Our question: at what pressure does the volume per atom of WMoO6 (P4/mmm) reach 13.59 Å³, within 0.02 Å³? We answer it with r2SCAN calculations in VASP. The answer must come from the settings we can actually run. Those are 0, 2.5, 5 and 7.5 GPa, and only those.

First try: 5 GPa. This gives 13.46 Å³. We are too low at the moment. Recall that pressure lowers the volume per atom. This points us to 0 GPa, which gives 13.73 Å³. From a straight line through the last two results, we expect the target near 2.6 GPa. The nearest setting on offer is 2.5 GPa. There we get 13.59 Å³. The result lies within the tolerance. The search is over after three runs.